Which pressure gives the wanted lattice parameter a for SiH9C3Cl (P2_1/m)

I want the pressure at which the lattice parameter a of SiH9C3Cl (P2_1/m) reaches 5.93 Å, within 0.01 Å. I calculate it with r2SCAN+rVV10 in the unnamed plane-wave code. I have no settings other than 0, 0.5, 1 and 1.5 GPa to work with.

First run, at 0.5 GPa: 6.00 Å. The value so far is too high. Since pressure usually shortens the lattice parameters, I moved to 1.5 GPa, which gave 5.87 Å.

A straight line through the last two runs reaches the target at about 1.04 GPa. The nearest setting available is 1 GPa, which gives 5.93 Å. That meets the target of 5.93 Å, and I end the search.